Which of 9 crystals that contain gallium has a minimum direct gap of 1.18 eV, to within 0.07 eV? To answer this, candidates are calculated one after another with PBE+D3(BJ), using the unnamed code.

The candidates and their mean nearest-neighbour distances, as known from earlier calculations, are summarised below.

| candidate | structure | mean nearest-neighbour distance (Å) |
|---|---|---|
| Ga4GeO8 | C2/m | 1.87 |
| GaInSe2 | P6_3mc | 2.57 |
| Ga8Se5S3 | Pm | 2.40 |
| GaAlN2 | P-4m2 | 1.91 |
| GaTlS2 | P-6m2 | 2.48 |
| Ga3SeS2 | C2/m | 2.37 |
| GaB3AsN3 | Pmm2 | 1.56 |
| Ga2SbBr | Cm | 2.61 |
| GaInSe2 | Cm | 2.53 |

Within crystals that contain gallium, earlier results suggest that the minimum direct gap is mostly smaller where the mean nearest-neighbour distance is larger. The candidates are chosen with this in mind. The first candidate is GaInSe2 (Cm), whose minimum direct gap comes out as 0.47 eV. The result lies below the target. Accordingly, Ga3SeS2 was selected, whose mean nearest-neighbour distance of 2.37 Å is smaller. Its calculation yielded 1.21 eV. This crystal meets the requirement, and the search is accordingly closed.